The aim here is to find the pressure that gives AlB2N3 (Cm) a lattice parameter c of 7.3497 Å, within 0.0070 Å. All runs use r2SCAN+rVV10, in VASP. Runs are available only at 0, 1.5, 3 and 4.5 GPa.

Starting at 0 GPa, the value is 7.3966 Å. So far the value is too high. It is known that pressure usually shortens the lattice parameters. The search therefore moves to 3 GPa, which gives 7.3279 Å.

A straight line through the last two points crosses the target at about 2.0 GPa. The run at 1.5 GPa, the nearest setting, gives 7.3615 Å. The search ends without a match. 1.5 GPa and 3 GPa are adjacent settings, and their results bracket 7.3497 Å. Neither is close enough. 1.5 GPa comes closest, at 7.3615 Å. Between the two, a straight line crosses 7.3497 Å at about 2.0 GPa.